The task is to find a crystal with a formation energy of -0.5958 eV/atom, within 0.1000 eV/atom. There are 14 crystals that contain tantalum to choose from. We calculate them one by one with PBEsol in SIESTA. We start from the mean atomic mass, which is known for all candidates:

| candidate | structure | mean atomic mass (u) |
|---|---|---|
| Ta2GaMo | Heusler | 132 |
| HfTaNb2C4 | P4/mmm | 74 |
| KNaTa2O6 | Amm2 | 52 |
| Ta5MoC6 | C2/m | 89 |
| HfTiTaAl9 | Fmm2 | 54 |
| TaW7 | Pm-3 | 183 |
| Ba2ScTaO6 | Fm-3m | 60 |
| Ba2TaBiO6 | C2/m | 76 |
| TaCo3Ni3Mo | Pm | 79 |
| TiTaC2 | R-3m | 63 |
| TaNbV2P4 | Cm | 62 |
| TaNb2P3 | Imm2 | 77 |
| TaNbN2 | P3m1 | 75 |
| TaO2F | P4/mmm | 58 |

For crystals that contain tantalum, earlier results link mean atomic mass and formation energy. Where the mean atomic mass is higher, the formation energy is mostly higher too. This helps us pick candidates.

1. We start with TaNbN2. The result is -1.1395 eV/atom.
2. This lies below the target. So we move to a higher mean atomic mass. Ta5MoC6 has 89 u and gives -0.6047 eV/atom.

This crystal meets the target of -0.5958 eV/atom. The search ends after two runs.